In this protocol the share of Sr replaced by Mg is varied until the Poisson's ratio of SrO (rock salt), calculated with PBEsol in Quantum ESPRESSO, matches 0.2233 within 0.0020. Only the settings 0, 25, 50 and 75 % are admissible in the runs, which means that the search proceeds over these values alone.

At 75 %, the starting point of the search, the result is 0.2179. The extreme setting used in the first run produced a value that was too low, which leaves only one side of the range open. The run with 50 % follows and gives 0.2302. The target of 0.2233 is bracketed by the results for 50 % and 75 %, two neighbouring settings, but both remain outside the tolerance. Of the two, 75 % comes closest with 0.2179. Linear interpolation suggests that the target would be met at about 64 %.